Search among 14 films with (100) faces for an ionisation energy of 5.101 eV (tolerance 0.080 eV). Each candidate run separately, HSE06 in VASP. Input structures: relaxed with LDA. Band gap for each candidate, from earlier calculations:

\begin{tabular}{lrrr}
\hline
candidate & crystal structure & film & band gap (eV) \\
\hline
Hf3Ti2O10(100) & – & 9 Å, Ti at the surface & 3.12 \\
TiO2(100) & C2/m & 17.3 Å & 4.40 \\
Hf3Sn2O10(100) & – & 9 Å, Sn at the surface & 1.90 \\
ScIn3Te2Se2(100) & – & 8 Å, Se at the surface & 1.22 \\
Sc2GeTe2Se2(100) & Imm2 & 8.3 Å & 0.93 \\
SiSn(100) & Pmma & 16.6 Å, H-capped & 1.18 \\
Ga2S3(100) & Imm2 & 5.4 Å & 3.02 \\
Zr2Hf3O10(100) & – & 9 Å, Zr at the surface & 4.47 \\
ScIn3Te2S2(100) & – & 8 Å, S at the surface & 1.29 \\
ScIn3Te4(100) & – & 8 Å, Te at the surface & 0.94 \\
Si3Ge(100) & C2/m & 18.9 Å, H-capped & 1.38 \\
HfO2(100) & – & 9 Å, Hf at the surface & 4.61 \\
In3SbAsP(100) & Imm2 & 6.5 Å & 0.58 \\
IrSbS(100) & Pmn2\_1 & 3.8 Å & 0.65 \\
\hline
\end{tabular}

For films with (100) faces, earlier results give a trend: where the band gap is larger, the ionisation energy is mostly higher. The choice of candidates follows this. Run 1, ScIn3Te4(100): ionisation energy 5.252 eV. Too high, so the search moves to a smaller band gap. In3SbAsP(100), with 0.58 eV, gives 5.013 eV. Linear estimate: band gap about 0.71 eV. Closest remaining candidate IrSbS(100) (0.65 eV): 5.100 eV. Accepted as the crystal looked for. Total: three runs.